This section reports on a search among 15 crystals that contain bromine for one with a band gap of 2.0 eV, with a tolerance of 0.1 eV. Each candidate is calculated in turn with PBEsol in PySCF. The structures used here were relaxed beforehand with PBE. For all candidates the mean atomic mass is available in advance. The values are as follows.

```
candidate             structure  mean atomic mass (u)
Cs2Cd2Br3Cl3              P-6m2                    84
CsPbBr3        cubic perovskite                   116
La2Te2BrCl               Pmc2_1                   108
KBrO3                       R3m                    33
LaTeBr                     Pnma                   115
InBr                  CsCl type                    97
CsRbBr8                      Pc                    86
CsBr                  CsCl type                   106
TlBr                  CsCl type                   142
ZnHgBiBr                   P3m1                   139
BaBrCl                   P4/nmm                    84
Cs2ZnCdBr3Cl3              P3m1                    79
Cs2Sn2Br3Cl3               P4mm                    85
K5BrCl4                    R-3m                    42
La2Te2BrCl               P2_1/c                   108
```

Among crystals that contain bromine, earlier results indicate that a higher mean atomic mass mostly goes with a smaller band gap. The selection of candidates is guided accordingly.

The first candidate is K5BrCl4, whose band gap comes out as 4.3 eV. The last result is too high, so a crystal with a higher mean atomic mass was taken next: CsRbBr8, with a mean atomic mass of 86 u. It gave 2.0 eV. This crystal meets the requirement, and the search is accordingly closed.